## Minimum direct gap of GaInP2 (R3m) as a function of pressure

At which pressure does GaInP2 (R3m) reach a minimum direct gap of 0.913 eV, within 0.010 eV? This is determined by calculations with PBE in FLEUR. All structures had been relaxed beforehand using PBEsol. No runs are provided outside the set 0, 1.5, 3 and 4.5 GPa.

Run 1: 1.5 GPa, result 0.830 eV. Too low. To find the direction, the next run is made at 0 GPa, giving 0.739 eV. Fitting a straight line to the last two results puts the target near 2.9 GPa. The run at 3 GPa, the closest available setting, gives 0.913 eV. This is within the tolerance, and the search ends.